What we set out to find was the pressure that brought the lattice parameter c of Fe2PO5 (I4_1/amd) to 12.33 Å within 0.02 Å, using PBEsol calculations in VASP. Only the settings 0, 2.5, 5 and 10 GPa are admissible for the calculations.

Our first try was at 10 GPa, which came out at 12.05 Å. At this point the value was too low. We knew that pressure usually shortens the lattice parameters, so we moved to 2.5 GPa, which gave 12.34 Å. This result was close enough to the target of 12.33 Å, and the search ended after two runs.